Goal: the biaxial strain in the (010) plane at which the effective hole mass of CdSn5S6 (Pm) reaches 0.371 mₑ, within 0.006 mₑ. Calculations with r2SCAN+rVV10 in the unnamed plane-wave code answer this. At present, runs can be done only at -1.5, -0.75, 0, +0.75 and +1.5 %.

Starting at +0.75 % gives 0.357 mₑ. This is too low, and one run does not show which way to go, so a second run follows at -0.75 %. It gives 0.302 mₑ.

The last step went the wrong way, so the next run is at +1.5 %, on the other side. It gives 0.386 mₑ. Outcome: no suitable setting. The results for the neighbours +0.75 % and +1.5 % enclose 0.371 mₑ, both outside the tolerance. +0.75 % is closest, giving 0.357 mₑ. The line through both results meets the target at roughly +1.11 %.

All runs described above, in the order made:

| strain (%) | hole mass (mₑ) |
|---|---|
| 0.75 | 0.357 |
| -0.75 | 0.302 |
| 1.5 | 0.386 |